## ZnGeN2 (R-3m): search over biaxial strain in the (0001) plane for a target band gap

I am searching for the biaxial strain in the (0001) plane that brings the band gap of ZnGeN2 (R-3m) to 0.87 eV, within 0.01 eV. Each run is a vdW-DF-C09 calculation in SIESTA 5.4.2. All geometries come from an earlier relaxation with PBEsol. The settings open to me are -1, -0.5, 0, +0.5 and +1 %, and nothing else.

Starting at 0 %, I get 0.76 eV.

That falls short of the target. I needed a second point to see the direction and took +1 %: 0.66 eV.

The linear estimate from the last two runs is about -1.10 %. I used -1 %, the closest setting, and got 0.86 eV.

This is within tolerance, so the search ends after three runs.